### A target maximum zone-centre phonon frequency without LO shift among crystals that contain tantalum

There are 16 crystals that contain tantalum to choose from, and the target is a maximum zone-centre phonon frequency without LO shift of 457.3 cm⁻¹, within 20.0 cm⁻¹. Each candidate gets its own PET-OMat-S calculation in UPET.

Previous calculations supply the volume per atom for all of the candidates, collected here.

| candidate | structure | volume per atom (Å³) |
|---|---|---|
| TiTa2VO8 | Imm2 | 11.629 |
| TiTaPt2Si4 | P2/m | 15.250 |
| TaSi7C8 | R3m | 10.954 |
| TaGe2Pb2C | P3m1 | 23.370 |
| TaAlC2 | P6_3mc | 13.264 |
| Zr2TaCo2Si3 | Cmc2_1 | 14.960 |
| Sc2Ta2Al3 | P6/mmm | 18.363 |
| Ta2W2Si7Ge | Imm2 | 14.413 |
| Ta2HgMo | Heusler | 18.100 |
| TaNb4P5 | Amm2 | 16.157 |
| TiTaAlW | P4mm | 16.628 |
| Ti4TaN5 | P-6m2 | 10.089 |
| Ta4GeC3 | P-43m | 16.370 |
| TaSi5Ge3C3 | Pm | 14.947 |
| TaSiC2 | P-4m2 | 12.395 |
| TaNb3O8 | Cmmm | 12.235 |

Previous results offer a hint for crystals that contain tantalum: where the volume per atom is larger, the maximum zone-centre phonon frequency without LO shift is mostly lower.

To begin, Ta4GeC3 is calculated. Its maximum zone-centre phonon frequency without LO shift is 654.0 cm⁻¹. Above the target, then. Next in line is Sc2Ta2Al3, chosen for its larger volume per atom of 18.363 Å³, and it gives 447.4 cm⁻¹. That matches the target of 457.3 cm⁻¹, so this crystal is the one sought.